# A crystal with a chosen elastic constant C12, picked from crystals of space group P4mm that contain silicon

This entry searches 9 crystals of space group P4mm that contain silicon for one with an elastic constant C12 of 36.4 GPa, within 5.0 GPa. Candidates are calculated one by one with PET-OMat-S in UPET.

The table below gives the formation energy of every candidate. These values come from earlier calculations.

```
candidate   formation energy (eV/atom)
PtIr3Si4                        -0.521
Na2Al2SiGe                      -0.153
ZrHfCu2Si4                      -0.488
CaGa2Si2                        -0.051
Na2Al2SiPb                      -0.053
Na2Al2SiSn                      -0.106
NiPdSi2                         -0.434
PdPtSiGe                        -0.433
Pd3PtSi4                        -0.513
```

For crystals of space group P4mm that contain silicon, earlier results indicate that the elastic constant C12 is mostly lower where the formation energy is higher. The search uses this to decide which candidate to try.

First candidate: PtIr3Si4, with 248.0 GPa. Too high. Next is a crystal with a higher formation energy, CaGa2Si2 at -0.051 eV/atom. Result: 39.8 GPa. That matches 36.4 GPa. Search done after two runs.